Out of 12 crystals of space group Pmc2_1, which has a minimum optical phonon frequency of 97 cm⁻¹, within 2 cm⁻¹? I computed candidates one after another with PET-OMat-S in UPET.

Earlier calculations give the volume per atom of each candidate:

| candidate | volume per atom (Å³) |
|---|---|
| MnZnO2 | 13.28 |
| VCo2WSi2 | 12.34 |
| CoIrSi2 | 12.96 |
| TiPtGe2 | 17.08 |
| GaAlN2 | 11.18 |
| CoPdSi2 | 13.29 |
| ZrTaSi2 | 16.41 |
| NbAl3Pt2 | 15.72 |
| TiAl2Ni | 14.42 |
| PdIrSi2 | 14.76 |
| NiIrSiGe | 14.04 |
| GaAlP2 | 20.89 |

For crystals of space group Pmc2_1, previous calculations show volume per atom and minimum optical phonon frequency mostly moving in opposite directions: a larger volume per atom, a lower minimum optical phonon frequency. The choice follows from that.

The first candidate is TiPtGe2, with a minimum optical phonon frequency of 71 cm⁻¹.

As the value fell short of the target, PdIrSi2, whose volume per atom is smaller at 14.76 Å³, was calculated next and gave 81 cm⁻¹.

Too low. A smaller volume per atom should help, so the next candidate is CoPdSi2, with a volume per atom of 13.29 Å³. It gives 114 cm⁻¹.

A linear estimate from the last two points gives a volume per atom of about 14.05 Å³. NiIrSiGe (14.04 Å³) is nearest and gives 97 cm⁻¹.

That is the one, so no further candidates need to be checked.